The aim was to identify the biaxial strain in the (100) plane at which TaWN2 (Pmm2) has a density of 14.943 g/cm³, within 0.070 g/cm³. To this end, PBE calculations were carried out with VASP. Runs can be performed only at the settings -3, -1.5, 0, +1.5 and +3 %, and no intermediate values are accessible.

At 0 %, a value of 15.319 g/cm³ was obtained.

The value obtained so far was too high. Since stretching a crystal usually lowers its density, the search moved to +3 %, which gave 14.678 g/cm³.

The target is reached at about +1.8 % according to a straight line through the last two results. At +1.5 %, the closest available setting, 14.989 g/cm³ was found.

The target of 14.943 g/cm³ is thus met within the tolerance, and the search was concluded after three runs.